For Ga6AsP5 (Pmm2), the question is which biaxial strain in the (100) plane yields a mean nearest-neighbour distance of 2.350 Å, within 0.001 Å. The answer is sought through PBEsol+D3(BJ) calculations performed with GPAW 26.7.0. The admissible settings are limited to -0.8, 0, +0.8 and +1.6 %.

A first calculation is made at 0 %, with the result 2.361 Å.

At this stage the result is too high. It is known that stretching a crystal usually moves its atoms apart. The search therefore moves to -0.8 %, where the value is 2.350 Å. The value is sufficiently close to the target of 2.350 Å, and the search is complete after two runs.